The electron affinity of BP (P6_3/mmc) should come to 4.3 eV, within 0.1 eV. Runs with rev-vdW-DF2 in VASP 6.6.1 search for the number of layers that gives it. Calculations can be done at 1, 2, 3 and 5 layers and at no other settings.

The search starts at 3 layers, which gives 5.1 eV. Too high. One run gives no direction, so the second is at 2 layers, giving 4.9 eV.

Still short of the target, the search goes further to 1 layer: 4.3 eV. With this result inside the tolerance, the search is complete.